Finding the biaxial strain in the (001) plane that gives HfCo2Si2 (I4/mmm) a prescribed density

Calculations with MACE-MPA-0 in MACE are used to determine the biaxial strain in the (001) plane at which the density of HfCo2Si2 (I4/mmm) equals 8.77 g/cm³, within 0.01 g/cm³. Only a limited set of settings is available for the calculations, namely -1.6, -0.8, 0, +0.8 and +1.6 %.

A first run is made at 0 %, and a value of 8.68 g/cm³ is obtained. The next setting is fixed by the observation that stretching a crystal usually lowers its density. As the present value is too low, the run is made at -1.6 %. It gives 8.81 g/cm³. From a linear estimate based on the last two results, the target should be reached near -1.11 %. The run is therefore made at -0.8 %, the closest setting available, and 8.74 g/cm³ is obtained. No setting meets the tolerance. The neighbouring settings -1.6 % and -0.8 % give results on either side of 8.77 g/cm³, and the nearer of them, from -0.8 %, is 8.74 g/cm³. Linear interpolation between the two places the target at about -1.14 %.